Matching a required density of VSnS4 (P3m1) through the biaxial strain in the (0001) plane

The aim of this part was to find the biaxial strain in the (0001) plane at which the density of VSnS4 (P3m1) reached 4.20 g/cm³, within 0.01 g/cm³. To answer this, calculations were run with PBE+D3(BJ) in VASP. The only settings at which runs could be carried out were -2.25, -1.5, -0.75 and 0 %.

The first setting tried was 0 %, and the result was 4.16 g/cm³.

At this point the value was too low. From physics, stretching a crystal usually lowers its density. Following this, −0.75 % was run next and gave 4.20 g/cm³. As this was close enough to 4.20 g/cm³, the search was finished.